Which of 9 crystals that contain selenium has a maximum atomic spin moment of 4.2 μB, within 0.1 μB? Maximum atomic spin moment is calculated one candidate at a time with PBE+D3(BJ) in VASP.

Volume per atom for each candidate, from earlier calculations:

```
candidate    structure  volume per atom (Å³)
VSnSe3S             Pm                 21.93
V3WTeSe7          P3m1                 19.97
VW3Te2Se6         P3m1                 20.76
VPtSe4            P2/m                 20.04
VWSe2S2          P-3m1                 18.27
MnBi2Te2Se2        R3m                 27.84
PtReSeS3          P3m1                 18.15
Zr2VSnSe8        P-3m1                 23.29
VSnSe3S             Cm                 21.78
```

For crystals that contain selenium, earlier results link a larger volume per atom mostly to a larger maximum atomic spin moment, which guides the next choice.

1. First candidate: VWSe2S2, maximum atomic spin moment 0.8 μB.
2. The result is too low, so Zr2VSnSe8 follows, its volume per atom larger at 23.29 Å³. Result 1.4 μB.
3. The value lies below the target, and a candidate with a larger volume per atom is taken: MnBi2Te2Se2 (27.84 Å³), which gives 4.2 μB.

This crystal lies within tolerance of the target, and the search is complete.